**Finding the share of Al replaced by Ga that gives AlInAsP (R3m) a chosen density**

The aim is to find the share of Al replaced by Ga at which AlInAsP (R3m) has a density of 4.359 g/cm³, to within 0.050 g/cm³. Each trial setting is calculated with PET-OMAD-S using UPET. Runs are available at 0, 33.3, 66.7 and 100 % and at no other settings.

Starting at 100 %, we get a result of 5.008 g/cm³.

With the first run at a limit of the range and its value too high, the remaining choices all lie on one side. The run at 33.3 % yields 4.517 g/cm³.

Fitting a straight line through the last two runs, we expect the target near 12 %. The closest setting available is 0 %, and there the result is 4.272 g/cm³.

We therefore have to stop without a setting that meets the target. The results for 0 % and 33.3 % bracket the target of 4.359 g/cm³, but both miss the tolerance. 0 % comes closest, giving 4.272 g/cm³. A straight line between the two results crosses the target at about 12 %.

The table below lists every run described above, in the order in which it was made.

```
share replaced (%)  density (g/cm³)
100                           5.008
33.3                          4.517
0                             4.272
```